This section describes a search among 12 crystals that contain tin for a minimum direct gap of 3.7 eV, within a tolerance of 0.1 eV. Each candidate was calculated in turn with r2SCAN as implemented in GPAW. From earlier calculations, the volume per atom of each candidate is known. We list these values here.

| candidate | structure | volume per atom (Å³) |
|---|---|---|
| ZrNiSn | half-Heusler | 19.03 |
| SiGe4Sn | P2_1 | 24.05 |
| ZnSnO2 | Pm | 14.98 |
| NaSnP | P6_3mc | 25.52 |
| SnPbSeS | R3m | 27.08 |
| CaHf2SnO6 | Amm2 | 14.07 |
| SnSe2 | Fd-3m | 27.20 |
| Si5GeSn2 | Cmm2 | 23.75 |
| MgSnTeSe | P3m1 | 33.75 |
| SnC | wurtzite | 15.96 |
| CaSnB2O6 | R-3 | 11.01 |
| SnPbTe2 | P4/mmm | 33.47 |

Earlier results for crystals that contain tin show that those with a larger volume per atom mostly have a smaller minimum direct gap. We use this to guide the choice of candidates.

Starting with ZrNiSn, we obtain a minimum direct gap of 1.2 eV. This is too low, so the next candidate should have a smaller volume per atom. We chose CaSnB2O6, with a volume per atom of 11.01 Å³, which gives 5.2 eV. The linear estimate based on the last two results is a volume per atom of about 14.02 Å³. We therefore calculated CaHf2SnO6, whose volume per atom of 14.07 Å³ is the closest among those left, and obtained 3.7 eV. This crystal satisfies the target of 3.7 eV, which ends the search.